Adjusting thickness of a film with (110) faces to reach a target work function in AlRh (CsCl type)

This search looks for the thickness of a film with (110) faces that brings the work function of AlRh (CsCl type) to 4.899 eV within 0.006 eV. All runs use PBE in the unnamed code. We can run the calculations at 4.2, 8.5, 12.7 and 17 Å, and at no other settings.

The search begins at 12.7 Å, which gives 4.888 eV. That is too low, and one run does not show which way to go, so a second run follows at 8.5 Å. It gives 4.813 eV. Since the value moved the wrong way, 17 Å is tried next, with a result of 4.902 eV. That is close enough to 4.899 eV, and the search stops after three runs.